**Screening of crystals of space group R3m for a given minimum direct gap**

Among 11 crystals of space group R3m, a crystal with a minimum direct gap of 1.22 eV, within 0.09 eV, is sought. Candidates are calculated one after another with HSEsol, using VASP. Prior to these calculations, the structures had been relaxed with PBE. The mean atomic mass is already known for each candidate and is listed in the following table.

```json
[
  {"candidate": "ZnCd4TeSe4", "mean atomic mass (u)": 95.9},
  {"candidate": "Zn2TeSe", "mean atomic mass (u)": 84.3},
  {"candidate": "CdPbTeSe", "mean atomic mass (u)": 131.5},
  {"candidate": "GeTe", "mean atomic mass (u)": 100.1},
  {"candidate": "B2PN", "mean atomic mass (u)": 16.7},
  {"candidate": "Ga2AsP", "mean atomic mass (u)": 61.3},
  {"candidate": "Cd2Pb3Se2S3", "mean atomic mass (u)": 110.1},
  {"candidate": "ZrTiSn2O6", "mean atomic mass (u)": 47.3},
  {"candidate": "SrTiO3", "mean atomic mass (u)": 36.7},
  {"candidate": "ScGaN2", "mean atomic mass (u)": 35.7},
  {"candidate": "Al4AsP3", "mean atomic mass (u)": 34.5}
]
```

Among crystals of space group R3m, earlier results indicate that a higher mean atomic mass mostly goes with a smaller minimum direct gap. The search uses this as a guide.

1. The first candidate is Ga2AsP, with a calculated minimum direct gap of 1.54 eV.
2. As the value is too high, a candidate with a higher mean atomic mass is selected, namely Zn2TeSe, with 84.3 u. Its result is 1.31 eV.

The crystal thus meets the target of 1.22 eV, and the search concludes.